## On the biaxial strain in the (111) plane required for a target density in NaMnH3 (cubic perovskite)

The aim is to find the biaxial strain in the (111) plane that brings the density of NaMnH3 (cubic perovskite) to 2.637 g/cm³ within 0.006 g/cm³, using PBEsol calculations performed in VASP. The available runs are restricted to the settings -1.5, -0.75, 0, +0.75 and +1.5 %.

The first run, at 0 %, gives 2.669 g/cm³. It is known that stretching a crystal usually lowers its density. With the present value too high, the appropriate next setting is +1.5 %, and it gives 2.613 g/cm³. Drawing a straight line through the two most recent results gives about +0.86 % for the target. The run at +0.75 %, the nearest available setting, gives 2.641 g/cm³. This meets the target within the tolerance, and the search is concluded.